The question is which biaxial strain in the (11-20) plane gives SiGe6Sn5 (P3m1) a density of 5.781 g/cm³, with a tolerance of 0.010 g/cm³. LDA calculations in CP2K 2026.2 settle it. Runs are restricted to -3, -2, -1 and 0 %, and the search is confined to these settings.

The first run, at 0 %, gives 5.615 g/cm³.
It is known that stretching a crystal usually lowers its density. Because the current value is too low, the next run used -1 % and obtained 5.696 g/cm³.
Drawing a straight line through the last two results puts the target near -2.0 %. The run at -2 %, the nearest setting, gives 5.778 g/cm³.
Since the result is within the tolerance, the search ends.